## Search over strain along [110] under uniaxial stress for a target transverse strain of Ba2SnPbO6 (P4/mmm)

This search looked for the strain along [110] under uniaxial stress that brought the transverse strain of Ba2SnPbO6 (P4/mmm) to 0.109 %, within 0.020 %, using r2SCAN calculations in VASP. Only -1, -0.5, +0.5 and +1 % were available as settings for the runs.

A first run was made at +0.5 %, giving -0.112 %. The last value was too low. The next setting, -1 %, was taken from the side indicated by the fact that a crystal that is stretched in one direction usually shrinks across it, and the run gave 0.229 %.

From the last two runs, a linear estimate placed the target near -0.47 %. The closest setting that could be used was -0.5 %, where the value was 0.113 %. That value was close enough to 0.109 %, and the search stopped there, having taken three runs.

The following table records every run described above, in order of execution.

| strain (%) | transverse strain (%) |
|---|---|
| 0.5 | -0.112 |
| -1 | 0.229 |
| -0.5 | 0.113 |